We search 13 crystals that contain oxygen for one whose band gap equals 1.229 eV within 0.100 eV. Each candidate in turn gets a calculation with LDA in Quantum ESPRESSO. The crystal structures come from an earlier relaxation with PBE+D3(BJ).

For every candidate, we already know the mean atomic mass, listed here:

```
candidate          mean atomic mass (u)
NaBH8O7 (P-1)                      9.05
SrZrI2O2 (P4mm)                   77.44
AlGaO3 (R3m)                      28.94
InAuO2 (P3m1)                     85.95
TaVMo2O11 (R3m)                   39.99
Zn3Cu3S5O (P3m1)                  46.92
HfIn2CdO4 (P-3m1)                 73.07
AlInO2 (P4/mmm)                   43.45
TaVW2O11 (R3m)                    51.70
PtIrO4 (P-3m1)                    75.22
ScAlO3 (R3m)                      23.99
WMoO4 (Cm)                        57.30
AlAuO2 (P4/mmm)                   63.99
```

To choose among the candidates, the search uses what earlier results show for crystals that contain oxygen, namely that a higher mean atomic mass mostly comes with a smaller band gap.

We begin with AlInO2 and obtain 0.000 eV. A lower mean atomic mass should raise the value, so we try ScAlO3 (23.99 u) and find 2.648 eV. The last two points, on a straight line, place the target near a mean atomic mass of 34.42 u. We choose AlGaO3, whose mean atomic mass of 28.94 u comes closest, and obtain 1.871 eV. A straight line through the last two results puts the target at a mean atomic mass of about 33.03 u. Among the crystals left, TaVMo2O11 comes nearest with 39.99 u, and it gives 1.295 eV. That matches the target of 1.229 eV, and the search stops after four runs.